### Screening films with (111) faces by their electron affinity

Our question is which of 10 films with (111) faces has an electron affinity equal to 4.20 eV, within a tolerance of 0.10 eV. We answer it by calculating one candidate at a time, with LDA in Quantum ESPRESSO 7.5. Earlier calculations have already given the band gap of every candidate. These values are collected in the following table.

```
candidate       crystal structure                     film  band gap (eV)
C(111)                    diamond         18.6 Å, H-capped            2.7
K2Se(111)            antifluorite                   12.9 Å            2.0
CsLiGeCl6(111)                  –  11 Å, Li at the surface            1.8
Cs2TeCl6(111)               Fm-3m                   17.4 Å            2.4
K2S(111)             antifluorite                    8.3 Å            2.1
Ag6SO2(111)                     –    8 Å, S at the surface            1.0
Ag2O(111)                   Pn-3m                    8.0 Å            0.6
PbF2(111)                fluorite                   17.0 Å            4.1
Ge(111)                   diamond         16.3 Å, H-capped            0.3
Ag6SeO2(111)                    –   8 Å, Se at the surface            1.0
```

Earlier results for films with (111) faces show that those with a larger band gap mostly have a smaller electron affinity. We use this trend to guide our choice.

A first calculation is made for PbF2(111). The result is 2.62 eV. Since the value is too low, the next candidate should have a smaller band gap. We take C(111) (2.7 eV) and find 1.02 eV. The result for C(111) has moved away from the target, contrary to the rule of thumb. This shows that the band gap is not the only factor that matters. Since the value is too low, the next candidate should have a smaller band gap. We take Ge(111) (0.3 eV) and find 4.19 eV. This is the crystal we were looking for, and the search ends here after three runs.